**Determination of the share of Al replaced by In at which Al (fcc) attains a specified Drude plasma energy**

This record addresses the following question: at which share of Al replaced by In does the Drude plasma energy of Al (fcc) reach 12.424 eV, within 0.080 eV? The answer is determined by calculations with PBEsol in GPAW. Calculations are available only at the following settings: 0, 25, 50, 75 and 100 %.

Starting at 75 %, the value obtained is 11.063 eV.
As the result falls short of the target and its dependence is not yet known, a further run is made at 25 %. It gives 11.940 eV.
Continuing in the same direction, the calculation at 0 % gives 12.448 eV.
This is within the tolerance, and the search ends here.
Between the calculated points, the value of 12.424 eV itself corresponds to approximately 1.2 %.